## Finding the pressure that gives TlBiS2 (R-3m) the wanted lattice parameter c

At what pressure does TlBiS2 (R-3m) reach a lattice parameter c of 21.86 Å, within 0.03 Å? To find out, I run calculations with r2SCAN in GPAW. The calculations can be set up at 0, 1, 2 and 4 GPa, and at no other settings.

At 0 GPa the result is 22.22 Å. So far the result is too high. It is known that pressure usually shortens the lattice parameters. That points to 2 GPa as the next setting, and it gives 21.85 Å. This lies within the tolerance of the target, so the search ends here. An interpolation between runs gives about 1.95 GPa for exactly 21.86 Å.